We asked at which pressure the lattice parameter a of Re (hcp) reaches 2.7464 Å, to within 0.0009 Å, and answered this with PBEsol calculations in SIESTA. The setting can take only the values 0, 2, 4, 6 and 8 GPa, and no other values were available for the calculations.

The search begins at 0 GPa, with a result of 2.7507 Å.

At this point the value is too high. It is known that pressure usually shortens the lattice parameters. Following this, we chose 2 GPa, which gives 2.7465 Å. The result falls within the tolerance, which completes the search after two runs.